To determine at which pressure the lattice parameter c of C11F7 (C2/m) comes to 12.818 Å (within 0.060 Å), we performed a series of HSE06+D3 calculations with VASP 6.6.1. Runs can be carried out only at 0, 2, 4 and 8 GPa, with no intermediate settings.

Starting at 0 GPa, we obtain 13.329 Å.

So far the value is too high. It is known that pressure usually shortens the lattice parameters, and the search therefore continues with 2 GPa, for which we obtain 12.803 Å. This value is within the tolerance, so the search ends after two runs.